For SrTiAl2O6 (R32), the pressure is to be found at which the lattice parameter a equals 5.146 Å within 0.003 Å. To this end, a series of calculations is performed in GPAW with r2SCAN. Runs were possible at 0, 2.5, 5 and 7.5 GPa only, and the discussion below is confined to these settings.

The first calculation, at 0 GPa, gives 5.204 Å.

At 2.5 GPa, the calculation gives 5.184 Å. This setting was selected because the preceding value was too high and because pressure usually shortens the lattice parameters.

From the last two runs, a linear estimate gives about 7.3 GPa. Of the available settings, 7.5 GPa lies closest, and it yields 5.147 Å.

The deviation from the target is within the tolerance. The search is accordingly complete after three runs.